Matching a required ionisation energy within a set of films that contain tellurium

Among 8 films that contain tellurium, the search looks for one with an ionisation energy of 5.73 eV, within 0.01 eV. Each candidate is calculated separately with LDA in GPAW 26.7.0. These calculations start from structures relaxed with another method, PBEsol. Earlier calculations give the band gap of each candidate, listed below.

```
candidate        crystal structure                     film  band gap (eV)
Sn2TeS(010)                     Cm                    4.3 Å            1.1
MgCdTe2(11-20)                P3m1                    4.6 Å            2.7
LiInTe2(11-20)                P3m1                    9.0 Å            1.0
ZnTe(11-20)               wurtzite                   10.7 Å            1.8
TeO2(001)                 P4_12_12                    9.3 Å            2.4
BaPbTe2(110)                     –  10 Å, Pb at the surface            0.7
GaAgTe2(110)                 I-42d                    6.7 Å            0.8
MgZn2CdTe4(010)                 Cm                    6.6 Å            1.7
```

Earlier results for films that contain tellurium show that those with a larger band gap mostly have a higher ionisation energy. The search uses this to choose the next candidate. The search starts with ZnTe(11-20), which gives 5.48 eV. Too low. The next candidate, TeO2(001), has a larger band gap of 2.4 eV and gives 5.59 eV. To raise the result, the search moves to a larger band gap, choosing MgCdTe2(11-20) (2.7 eV). Its result is 5.99 eV. The search ends without a match. Based on the results so far and the rule that guided the search, the wanted crystal should have a band gap between 2.4 eV and 2.7 eV, but none of the untried candidates falls in this range. The closest result came from TeO2(001), with 5.59 eV.